### Finding a crystal with a given band gap among crystals that contain lutetium

Here is a search problem. Which of these 14 crystals that contain lutetium has a band gap of 2.988 eV to within 0.200 eV? We answer it with FLEUR MaX-R8.1 at the LDA level, one candidate after another. Before these calculations, the crystal structures had been relaxed with PBEsol.

For every candidate the mean atomic mass is already known. Here it is:

| candidate | mean atomic mass (u) |
|---|---|
| NaLuS2 (R-3m) | 65.52 |
| LuF3 (P-3m1) | 57.99 |
| LuVCd (I4mm) | 112.77 |
| LuTl3 (Cu3Au type) | 197.03 |
| LuPtSb (half-Heusler) | 163.94 |
| LaLuO3 (Pnma) | 72.38 |
| LuYO3 (R-3c) | 62.37 |
| LaLuO3 (R-3c) | 72.38 |
| LuNbO4 (I4_1/amd) | 55.31 |
| Lu2SeO2 (P-3m1) | 92.18 |
| LaLuAl2O6 (R32) | 46.38 |
| LuZnSn (half-Heusler) | 119.69 |
| LuTiRu2 (Heusler) | 106.24 |
| Lu2ScInN4 (I-4m2) | 70.72 |

To choose the next candidate, we use a trend from earlier results for crystals that contain lutetium: where the mean atomic mass is higher, the band gap is mostly smaller.

The first candidate is LuZnSn. Its band gap comes out as 0.000 eV.

Since the result is too low, LuF3 comes next. Its mean atomic mass of 57.99 u is lower. The calculation gives 6.393 eV.

Drawing a straight line through the last two points, we expect the target near a mean atomic mass of 90.85 u. The closest candidate left is Lu2SeO2, at 92.18 u. Its result is 1.921 eV.

Being below the target, the result points to a lower mean atomic mass. For Lu2ScInN4 (mean atomic mass 70.72 u), the calculation gave 0.504 eV.

So Lu2ScInN4 did not behave as the rule of thumb predicts. The mean atomic mass does not tell the whole story, but we continue the search. Since the result is too low, LuYO3 comes next. Its mean atomic mass of 62.37 u is lower. The calculation gives 2.973 eV.

This crystal meets the target, and we have found it after five runs.